Among 12 crystals that contain barium, the one with a mean nearest-neighbour distance of 2.0712 Å is to be found, to within 0.0300 Å. The candidates are calculated one at a time in VASP with SG4.

For all candidates, the mean atomic mass is known in advance. It is given in the table below.

```
candidate          structure  mean atomic mass (u)
BaTiO3                  P4mm                    47
BaGe2              CdI2 type                    94
BaSi2              CdI2 type                    64
Ba2Al3GaO8                P3                    40
BaAlGeF               P4/nmm                    64
BaGeO3      cubic perovskite                    52
BaPb2              CdI2 type                   184
BaScGeF               P4/nmm                    68
BaZrO3      cubic perovskite                    55
Ba2GaIn3O8                P3                    58
BaPbO3      cubic perovskite                    79
Ba2Cu2O3                C2/m                    64
```

Earlier results for crystals that contain barium show that those with a higher mean atomic mass mostly have a larger mean nearest-neighbour distance. This is used to guide the choice of the next candidate.

1. The search is started with BaGe2. Its mean nearest-neighbour distance comes out as 2.8102 Å.
2. A lower mean atomic mass should bring the value down, so Ba2Al3GaO8 is chosen, with 40 u. Its result is 1.9123 Å.
3. A linear estimate from the last two results gives a mean atomic mass of about 50 u for the target. Among those left, BaGeO3 is nearest with 52 u. It gives 2.1144 Å.
4. If a straight line is drawn through the last two results, the target is expected at a mean atomic mass of about 49 u. The closest candidate left is BaTiO3 (47 u), for which 2.0876 Å is obtained.

So the answer is BaTiO3: its result of 2.0876 Å meets the target.